## Tuning MgZnO2 (R-3m) to a chosen band gap by varying the biaxial strain in the (0001) plane

The question here is at which biaxial strain in the (0001) plane the band gap of MgZnO2 (R-3m) reaches 3.669 eV, within 0.007 eV. We answer it with r2SCAN calculations in VASP. The crystal structures were relaxed beforehand with LDA. Runs can be done at -1.5, -1, -0.5 and 0 %, but not at any setting in between or beyond.

At 0 %, the first result is 3.583 eV. The value from the first run, taken at one end of the settings, is too low. Settings on one side are all that is left to try. Next comes −0.5 %, giving 3.620 eV. A linear estimate from the last two runs points to about −1.16 %. We use −1 %, the nearest setting we can run, and obtain 3.654 eV. The last step went the right way but not far enough, so the next run is at −1.5 %, further on. It gives 3.688 eV. Between −1.5 % and −1 %, two neighbouring settings, the result crosses the target of 3.669 eV, yet neither result is close enough to count. The best we can offer is −1 %, which gives 3.654 eV. Linear interpolation places the target near −1.22 %.